Selecting from crystals of space group Pmm2 by Debye temperature

The aim is to find which of 9 crystals of space group Pmm2 has a Debye temperature of 225.0 K, to within 9.0 K. The Debye temperature is calculated for one candidate at a time with PET-MAD-S 1.6 in UPET.

The mean nearest-neighbour distance of each candidate, known from earlier calculations, is listed below.

| candidate | mean nearest-neighbour distance (Å) |
|---|---|
| Ga4As3P | 2.41 |
| ScCuSeS | 2.38 |
| MgHgTeSe | 2.68 |
| AlCuSeS | 2.31 |
| Ag3Pd3Sn2 | 2.82 |
| TaMoN2 | 2.19 |
| Hf2WMoSi4 | 2.62 |
| AlGa3Bi3P | 2.63 |
| Ti3WSi4 | 2.62 |

The choice is guided by earlier results for crystals of space group Pmm2: in these, the Debye temperature is mostly lower where the mean nearest-neighbour distance is larger. Starting with Ag3Pd3Sn2, the result is 207.9 K. This is too low, so a crystal with a smaller mean nearest-neighbour distance is tried next: MgHgTeSe, whose mean nearest-neighbour distance is 2.68 Å. It gives 147.4 K. For MgHgTeSe the result moves away from the target, which shows that the mean nearest-neighbour distance does not decide everything. As the result is too low, the search moves to a smaller mean nearest-neighbour distance, choosing Hf2WMoSi4 (2.62 Å). This gives 369.7 K. A linear estimate from the last two results points to a mean nearest-neighbour distance of roughly 2.66 Å. The closest remaining candidate is AlGa3Bi3P, at 2.63 Å, which gives 229.3 K. The search is complete after four runs, as this is the crystal sought.